**Finding the strain along [1-100] under uniaxial stress that gives Bi2TeSe (P3m1) a chosen volume per atom**

We want the volume per atom of Bi2TeSe (P3m1) to come to 31.87 Å³, give or take 0.02 Å³, by changing the strain along [1-100] under uniaxial stress. Each run is a calculation with PET-MAD-S 1.6+D3(BJ) in UPET 0.3.1. Only the following settings are available for runs: -4.5, -3, -1.5 and 0 %.

At -1.5 %, the starting point, the result is 32.14 Å³. Because stretching a crystal usually gives it more volume, a result that is too high points toward -4.5 %. Running at -4.5 %, we obtain 31.88 Å³. We have reached the target of 31.87 Å³ within the tolerance, which ends the search.